This entry searches 9 crystals of space group C2 for a minimum direct gap of 5.03 eV within 0.10 eV. Each candidate is calculated in turn with SCAN in VASP 6.6.1. The crystal structures were relaxed beforehand with r2SCAN.

Known values of mean atomic mass for all candidates:

| candidate | mean atomic mass (u) |
|---|---|
| Zn2Ge2AsP3 | 55.48 |
| SiGeO4 | 27.45 |
| Ga2In3P5 | 63.88 |
| HfWO5 | 63.19 |
| MgZn2CdSi2O8 | 32.26 |
| BaSr2Sn3O6 | 63.72 |
| In7As2P5 | 79.18 |
| YScN2 | 40.47 |
| Li2TaNbO6 | 38.37 |

Among crystals of space group C2, a higher mean atomic mass has mostly gone with a smaller minimum direct gap in earlier results. The choice of the next candidate relies on this, within crystals of space group C2 only.

A first calculation for Ga2In3P5 yields 1.34 eV. This is too low, so a crystal with a lower mean atomic mass is next: SiGeO4, with 27.45 u. It gives 5.02 eV. With this result the crystal meets the target of 5.03 eV, after two runs in all.